Sought: the share of Sn replaced by Pb that brings the formation energy of ThCoSn (P-62m) to -0.405 eV/atom, within 0.020 eV/atom. Each run uses PET-OMat-S in UPET 0.3.1. Only the settings 0, 33.3, 66.7 and 100 % are available for calculation, and no values in between can be run.

Starting at 100 %, the result is -0.259 eV/atom. The opening run, at the extreme setting, gave a value above the target. That leaves settings on a single side, and 66.7 % came next, with a result of -0.355 eV/atom. The step helped but fell short. Further on, at 33.3 %, the result is -0.446 eV/atom. Between the adjacent settings 33.3 % and 66.7 % the result crosses -0.405 eV/atom, but neither lands within the tolerance, so no available setting fits. The nearest result is -0.446 eV/atom, from 33.3 %. A straight line through both results meets the target at roughly 48 %.

For reference, the runs described so far are listed below in the order of their execution.

| share replaced (%) | formation energy (eV/atom) |
|---|---|
| 100 | -0.259 |
| 66.7 | -0.355 |
| 33.3 | -0.446 |